The target was a c-axis Drude plasma energy of 8.70 eV, within 0.20 eV. The candidates were 14 crystals of space group P4/mmm. I calculated one at a time, with r2SCAN in the unnamed plane-wave code.

The table lists the Fermi velocity of every candidate. These values come from earlier calculations.

| candidate | mean Fermi velocity (×10⁵ m/s) |
|---|---|
| Zr2CN | 8.5 |
| Ti2InW | 3.6 |
| Al2CoRu | 4.6 |
| Zn2CuAg | 12.6 |
| WMo3 | 4.9 |
| Pt2WMo | 4.3 |
| TiNb3 | 4.0 |
| AgIr2W | 5.5 |
| TaCo2Ir | 3.6 |
| NbPtMo2 | 5.2 |
| NiIr3 | 4.5 |
| AlCu3 | 10.4 |
| Ru2WMo | 5.4 |
| SrAgO2 | 8.4 |

The choice follows a trend seen for crystals of space group P4/mmm: where the Fermi velocity is higher, the c-axis Drude plasma energy is mostly higher too.

1. First up was TiNb3. The result was 6.28 eV.
2. Too low. Next was SrAgO2, with a higher Fermi velocity of 8.4 ×10⁵ m/s. The result was 0.69 eV.
3. The result for SrAgO2 moved away from the target, against the rule of thumb. So Fermi velocity isn't all that counts. I carried on with the search. Since the value fell short of the target, the next candidate had a higher Fermi velocity. This was AlCu3 (10.4 ×10⁵ m/s), which gave 8.84 eV.

That matches 8.70 eV within the tolerance. This is the one. It took three runs.